### Finding a crystal with a set electronic permittivity among crystals of space group R-3m that contain oxygen

Out of 11 crystals of space group R-3m that contain oxygen, we wanted the one whose electronic permittivity is 5.36, give or take 0.09. Each candidate was calculated in turn with PBEsol, using VASP. Earlier calculations give the band gap for every candidate, listed here:

```
candidate,band gap (eV)
Ca3As2O8,3.896
Ca3P2O8,5.546
CaHgO2,2.232
ScOF,4.382
YCuO2,2.622
B6O,1.820
Sn2SO3,1.836
YAuO2,2.555
YOF,4.944
ScAgO2,2.192
SrCaO2,3.242
```

Among crystals of space group R-3m that contain oxygen, a larger band gap has mostly gone with a lower electronic permittivity in earlier results. I used that to guide the choice.

1. The search begins with ScOF. Its electronic permittivity is 3.98.
2. This is less than the target, which points toward a smaller band gap. YCuO2, with 2.622 eV, gives 5.03.
3. A straight line through the last two results puts the target at a band gap of about 2.069 eV. Of the crystals left, ScAgO2 comes nearest (2.192 eV), and it gives 6.08.
4. A linear estimate from the last two runs gives a band gap of roughly 2.487 eV. The nearest crystal still available is YAuO2 (2.555 eV), with a result of 5.70.

So the search ends here with no hit. It is worth seeing how that conclusion is reached. The results and the guiding rule together say the wanted crystal should have a band gap between 2.555 eV and 2.622 eV, and when I checked the candidates we had not run yet, none of them fell between those values. The closest result was YCuO2's, at 5.03.